# Biaxial strain in the (100) plane as a control parameter for the in-plane stress of TiNb2N3 (Immm)

For TiNb2N3 (Immm), the biaxial strain in the (100) plane is sought at which the in-plane stress comes to 12.59 GPa, with a tolerance of 1.00 GPa. Each run is a PET-OMat-S calculation in UPET 0.3.1. Calculations are available only at -3, -1.5, +1.5 and +3 %.

The search starts at +1.5 %, where the result is 7.01 GPa.

So far the value is too low. It is known that more stretching needs more tensile stress. The next run accordingly used +3 % and obtained 12.75 GPa.

This meets the target 12.59 GPa within the tolerance, and no further run is needed.

An interpolation between the calculated points puts exactly 12.59 GPa at about +2.96 %.